To find the share of Zn replaced by Mg that brings the lattice parameter b of Zn5CdTe6 (Cm) to 4.4788 Å (within 0.0100 Å), I ran a series of r2SCAN calculations in VASP. Runs are only possible at 0, 20, 60, 80 and 100 %, so I'll stick to those.

At 0 % the first calculation gives 4.3565 Å.

A run at one limit of the range gave a value that is too low. The search can only move inward from there. Next comes 60 %, with a result of 4.4779 Å. With 4.4779 Å at 60 %, the target of 4.4788 Å is met after two runs.